Which of 11 crystals of four elements has a degree of spin polarisation near the Fermi level of 51 %, within 2 %? The degree of spin polarisation near the Fermi level is determined for one candidate at a time with the unnamed code using PBEsol. Listed below is the known mean atomic mass of each candidate crystal.

```
candidate  structure  mean atomic mass (u)
Mn4Co4CS      P4/mmm                  50.0
Lu2TiCoO6      Fm-3m                  55.3
La2TiFeO6     P4/mmm                  47.8
ZrRu2PbO6     P4/mmm                  59.7
Ca2ZrVO6      P4/mmm                  31.8
NbMnTlCo       F-43m                 102.8
Pr2TiCoO6      Fm-3m                  48.5
EuAlPtGe2       Imm2                 103.9
InFeAgPd       F-43m                  96.2
VPb2AsO6      P4/mmm                  63.6
Ba2FeHgS4     P4/mmm                  82.4
```

Among crystals of four elements, earlier results indicate that a higher mean atomic mass mostly goes together with a lower degree of spin polarisation near the Fermi level, which served as a guide in selecting the next candidate.

Beginning with Mn4Co4CS, one obtains a degree of spin polarisation near the Fermi level of 76 %. As the result exceeds the target, the search turns to a crystal with a higher mean atomic mass, namely VPb2AsO6 (63.6 u), and obtains 63 %. The linear estimate points to a mean atomic mass of about 76.2 u, and among the crystals still available Ba2FeHgS4, at 82.4 u, lies closest. It gives 75 %. The value for Ba2FeHgS4 departs from the target rather than approaching it, a reminder that the mean atomic mass is not the only factor involved. Because the last value is too high, EuAlPtGe2 is chosen next for its higher mean atomic mass of 103.9 u, yielding 42 %. On a linear estimate from the two latest results, the target corresponds to a mean atomic mass of roughly 98.0 u, so InFeAgPd (96.2 u), the closest of those left, is calculated next and yields 51 %. As this result meets the target within the tolerance, this crystal is the one being looked for, and the search was complete after five runs.